Calculations with r2SCAN+D3(BJ) in the unnamed plane-wave code are carried out at several settings of thickness of a film with (10-11) faces in order to determine where the mean nearest-neighbour distance of Zr3O2 (R-3c) reaches 2.162 Å, within 0.002 Å. Calculations are available only at the following settings: 6.9, 9.2, 11.5 and 13.8 Å.

At 11.5 Å, the starting point, the calculation returns 2.194 Å. As the value is too high and its dependence on the setting is not yet known, the next run is made at 9.2 Å, with the result 2.183 Å. The change was in the correct direction but insufficient. Continuing to 6.9 Å gives 2.161 Å. This value agrees with the target of 2.162 Å within the tolerance, so no further run is required.